To find a crystal with an ionisation energy of 6.4 eV (tolerance 0.2 eV) among 9 films that contain lithium, we calculated candidates individually with PBE in Quantum ESPRESSO 7.5.

Earlier calculations provide the mean nearest-neighbour distance for every candidate, as given below.

```
candidate         crystal structure                    film  mean nearest-neighbour distance (Å)
Rb2LiFeF6(11-20)              P-3m1                   6.1 Å                                 2.08
Li3Sb(0001)                P6_3/mmc                  12.5 Å                                 2.67
Na3Li3Sb2(11-20)               P3m1                   7.6 Å                                 2.93
Li2HfF6(11-20)                P-31m                   7.5 Å                                 1.90
Li6TeO6(10-11)                  R-3                  15.0 Å                                 1.93
LiBiO3(11-20)                  R-3c                   5.5 Å                                 2.00
LiPbIO(010)                    C2/m                   6.1 Å                                 2.15
NaLi2Bi(0001)                     –  8 Å, Na at the surface                                 2.86
LiTaO3(11-20)                   R3c                   5.2 Å                                 1.87
```

The choice of the next candidate was based on earlier results for films that contain lithium, in which a larger mean nearest-neighbour distance mostly accompanies a lower ionisation energy.

With NaLi2Bi(0001) as the first candidate, the ionisation energy is 1.9 eV.

The result falls short of the target. Moving to a smaller mean nearest-neighbour distance, we calculated LiTaO3(11-20) (1.87 Å) and obtained 6.3 eV.

Since its value matches the target of 6.4 eV within the tolerance, this crystal is the one that was looked for.